# Volume per atom of Si4PbC5 (R3m) as a function of biaxial strain in the (0001) plane

For Si4PbC5 (R3m), the volume per atom should be 12.86 Å³, within 0.04 Å³. Which biaxial strain in the (0001) plane gives this? GFN1-xTB calculations in tblite 0.8.0 are used to find out. The choice of setting is limited to -1.2, 0, +1.2 and +2.4 %.

Start at 0 %. The result is 12.34 Å³. The current value is too low. Physics tells us that stretching a crystal usually gives it more volume. This points to +1.2 %, which gives 12.58 Å³. A straight line through the last two runs reaches the target at about +2.6 %. The nearest available setting is +2.4 %. It gives 12.83 Å³. This is within the tolerance of the target value. We stop here after three runs.